The question is at which biaxial strain in the (001) plane the mean nearest-neighbour distance of ZrHf2Ti3N6 (Cm) reaches 2.1123 Å, within 0.0020 Å. Calculations with PBEsol in VASP answer it. No settings other than -2, -1, 0, +1 and +2 % were accessible to the calculations.

A first calculation at 0 % gives 2.1236 Å.

The result is too high, and because stretching a crystal usually moves its atoms apart, the search moves to -2 %, where the value is 2.0982 Å.

Drawn through the last two runs, a straight line meets the target at about -0.9 %. The next run is at -1 %, the nearest setting, and gives 2.1115 Å.

This falls within the tolerance, which concludes the search.